For AlGaIn2N4 (Pc), I searched for the biaxial strain in the (001) plane that gives a minimum direct gap of 0.883 eV within 0.008 eV, using calculations with PBEsol in Quantum ESPRESSO. My calculations are limited to the settings -1.6, -0.8, 0, +0.8 and +1.6 %.

I began with a run at 0 %, which gave 0.861 eV.

The first result was too low. To see which direction would bring it up, I also calculated at -0.8 % and got 0.902 eV. I found no setting that works. The neighbouring settings -0.8 % and 0 % give results on either side of 0.883 eV, yet both are outside the tolerance. Of the two, -0.8 % comes closest with 0.902 eV, and a linear estimate puts the target at about -0.43 %.